In this example we search 9 crystals that contain cadmium for one with a minimum direct gap of 2.816 eV, within 0.030 eV. Each candidate's minimum direct gap is calculated in turn with PBE+D3 in SIESTA. These calculations start from crystal structures that had been relaxed with another method, namely PBEsol.

For every candidate we already know the mean atomic mass, as shown in the following table.

```
candidate    structure  mean atomic mass (u)
CdSnO3             R32                    56
CdTe            P3_121                   120
MgZn2Cd2Te5       Imm2                   102
MgCd4Se4S         Imm2                    82
Mg2Cd2HgS5         R3m                    63
ZnCdSi2O6           Cm                    33
Mg2ZnCdO4        P-4m2                    36
MgZn2CdO4         P3m1                    41
Mg4CdO5           Immm                    29
```

In earlier results for crystals that contain cadmium, the mean atomic mass and the minimum direct gap mostly move in opposite directions, with a higher mean atomic mass going with a smaller minimum direct gap. This tells us which candidate to pick.

Our first calculation is for Mg2ZnCdO4, and it gives 1.469 eV. Since the value is too low, we look for a lower mean atomic mass. Mg4CdO5 has 29 u, and its result is 2.816 eV. This is within the tolerance, so this crystal is the one we were looking for.